Search over the biaxial strain in the (111) plane for a specified volume per atom in ZnS (zinc blende)

For ZnS (zinc blende), we look for the biaxial strain in the (111) plane giving a volume per atom of 19.46 Å³, accepting results within 0.03 Å³. The calculations use MS2 in GPAW. The permitted settings are fixed at -1, -0.5, 0, +0.5 and +1 %, and no other values can be requested.

The first run, at -1 %, gives 19.32 Å³. At this point the result is too low. It is known that stretching a crystal usually gives it more volume, so the search moves to -0.5 %, obtaining 19.45 Å³. This lies within the tolerance, so the search ends.